Calculations with PET-OMat-S+D3(BJ) in UPET search 10 films that contain lanthanum for a surface energy of 1.624 J/m², within 0.030 J/m². One candidate is calculated at a time. For each candidate, the mean nearest-neighbour distance was calculated earlier. These values appear below.

| candidate | crystal structure | film | mean nearest-neighbour distance (Å) |
|---|---|---|---|
| Na2LaLuS4(010) | C2/m | 6.1 Å | 2.682 |
| La2ZnP2Te(11-20) | P-6m2 | 4.6 Å | 2.545 |
| LaAsTe(010) | Pnma | 8.3 Å | 2.814 |
| NaLaTe2(10-10) | R-3m | 4.0 Å | 3.015 |
| LaGdO3(11-20) | P3m1 | 7.6 Å | 2.247 |
| LaLuO3(11-20) | P3m1 | 5.6 Å | 2.167 |
| LaCl3(0001) | P6_3/m | 6.6 Å | 2.791 |
| LaZnSbO(100) | P4/nmm | 4.2 Å | 2.443 |
| LaScO3(001) | Pnma | 8.5 Å | 2.123 |
| LaAlO3(100) | I4/mcm | 8.1 Å | 1.968 |

In films that contain lanthanum, the mean nearest-neighbour distance and the surface energy mostly move in opposite directions, as earlier results show. Those with a larger mean nearest-neighbour distance thus tend to have a lower surface energy. This guided the search.

The first candidate is LaLuO3(11-20). Its surface energy is 1.418 J/m².

The result is below the target. So the next candidate has a smaller mean nearest-neighbour distance: LaAlO3(100), at 1.968 Å. It gives 1.627 J/m².

The crystal meets the condition. The search took two runs.